**A target Debye temperature among crystals that contain iron**

Among 9 crystals that contain iron, the aim is one with a Debye temperature of 261 K, give or take 6 K. The Debye temperature is calculated with SevenNet-0 in SevenNet for one candidate after another.

The table below lists the mean nearest-neighbour distance of each candidate, taken from earlier calculations.

| candidate | mean nearest-neighbour distance (Å) |
|---|---|
| ScFeSb2O6 (R3m) | 2.01 |
| ScNbFe4 (F-43m) | 2.57 |
| FeCoPdIr (Pmmm) | 2.61 |
| Fe7PdPt8 (Cmmm) | 2.67 |
| FeNi2 (I4/mmm) | 2.44 |
| NbFe6Si6 (P6/mmm) | 2.40 |
| MnFe3Ni12 (P4/mmm) | 2.50 |
| Fe2Co5Cu3 (P3m1) | 2.46 |
| Fe6SiGeB (P-6) | 2.24 |

Earlier results for crystals that contain iron show that those with a larger mean nearest-neighbour distance mostly have a lower Debye temperature, which helps guide the choice.

First up is ScFeSb2O6, with a result of 300 K. Since the value is above the target, Fe6SiGeB follows, its mean nearest-neighbour distance of 2.24 Å being larger. It returns 430 K. With Fe6SiGeB, the value drifts away from the target despite the rule of thumb. So mean nearest-neighbour distance is only part of the picture, and the search carries on. Since the value is above the target, Fe7PdPt8 follows, its mean nearest-neighbour distance of 2.67 Å being larger. It returns 260 K. This is the crystal the search was looking for, found after three runs.